At which biaxial strain in the (111) plane does the density of SrGeO3 (cubic perovskite) reach 6.541 g/cm³, within 0.020 g/cm³? This is determined here through PBEsol calculations in ABINIT. The runs were restricted to -3.6, -2.4, -1.2 and 0 %, and no other settings can be evaluated.

At 0 %, the initial calculation yields 6.296 g/cm³. At this stage the result is too low. It is known that stretching a crystal usually lowers its density. The search therefore moves to -1.2 %, where the value is 6.416 g/cm³. A linear estimate from the last two results places the target near -2.4 %. At -2.4 %, the closest setting available, the value is 6.538 g/cm³. The target is thereby reached within the tolerance, which ends the search after a total of three runs.

For reference, every run from the preceding account is given below in the sequence in which it was made.

```
strain (%)  density (g/cm³)
0                     6.296
-1.2                  6.416
-2.4                  6.538
```